## Exercise: screening crystals of space group P3m1 for a target mean nearest-neighbour distance

There are 11 candidates, all of them crystals of space group P3m1. We want one with a mean nearest-neighbour distance of 2.206 Å, accurate to 0.020 Å. The calculations use PBEsol, run in the unnamed code.

For all candidates, the mean atomic mass is known in advance. The values are as follows.

\begin{tabular}{lr}
\hline
candidate & mean atomic mass (u) \\
\hline
NiCu2Ag & 73 \\
Ga2In4As3N3 & 72 \\
AlNiRh & 63 \\
Y3ScGa4In4N12 & 51 \\
In3Cu2Au2Sn & 123 \\
ScAlN2 & 25 \\
MgCd3O4 & 53 \\
GaCuAg & 80 \\
TiTa2NbCo8 & 81 \\
Ti3VAl2N2 & 35 \\
Hf3Al2WC2 & 100 \\
\hline
\end{tabular}

Earlier results give us a guide for crystals of space group P3m1. The mean atomic mass and the mean nearest-neighbour distance mostly rise together in them. So a higher mean atomic mass points to a larger mean nearest-neighbour distance.

We start with TiTa2NbCo8. The calculation gives 2.458 Å. We are above the target. We therefore move to a lower mean atomic mass. The candidate Y3ScGa4In4N12 has 51 u and gives 2.227 Å. This is too high. So we choose a crystal with a lower mean atomic mass: Ti3VAl2N2, with 35 u. It gives 2.218 Å. The result agrees with the target 2.206 Å within the tolerance. The search ends with this crystal after three runs.